The search covers 8 crystals of space group I-42d that contain antimony. Elastic constant C13 is calculated successively with PET-OMAD-S in UPET until a value within 1.0 GPa of 38.7 GPa is found.

For each candidate, the formation energy from earlier calculations is listed below.

```
candidate  formation energy (eV/atom)
InAlSb2                        -0.095
CuSbN2                          0.490
ZnSnSb2                        -0.021
ZnGeSb2                         0.023
BSi2Sb                          0.112
GaAlSb2                        -0.118
GaInSb2                        -0.095
ZnSiSb2                         0.046
```

For crystals of space group I-42d that contain antimony, earlier results indicate that the elastic constant C13 is mostly higher where the formation energy is higher. Candidates are selected accordingly.

1. Candidate 1: CuSbN2, result 122.4 GPa.
2. Too high. Next candidate with a lower formation energy: ZnSnSb2 (-0.021 eV/atom), result 35.3 GPa.
3. Fitting a straight line to the last two points gives a formation energy of about -0.001 eV/atom. ZnGeSb2, at 0.023 eV/atom, is the nearest match left. It yields 38.5 GPa.

This crystal fits the search, which ends after three runs.